The task is to find the biaxial strain in the (001) plane at which the volume per atom of Ca2CrO4 (I4/mmm) reaches 11.986 Å³, within 0.030 Å³. This is answered by calculations with MACE-MPA-0 in MACE. Only the settings -1.5, 0, +1.5 and +3 % are available for the runs.

The first run, at 0 %, gives 12.197 Å³.

The result so far is too high, and since stretching a crystal usually gives it more volume, the setting −1.5 % is the appropriate next step. It gives 11.992 Å³.

The result agrees with the target of 11.986 Å³ within the tolerance, so the search is complete after two runs.